For HfSeS (P3m1), the pressure is adjusted until the band gap comes to 1.917 eV, within 0.008 eV. The band gap is calculated with PBE0 in PySCF 2.15.1. The crystal structures were relaxed with PBE+D3(BJ) before these calculations. Runs are available only at 0, 0.5, 1 and 2 GPa.

Run one is at 0 GPa and gives 2.083 eV.

The starting setting was the most extreme one available. Its value exceeded the target. Settings on the far side do not exist, so the search moved the other way. With 0.5 GPa, the value is 2.071 eV.

The last change helped, but not enough. The next setting is 2 GPa. There the value is 1.919 eV.

The target of 1.917 eV is reached within the tolerance. The search ends here after three runs.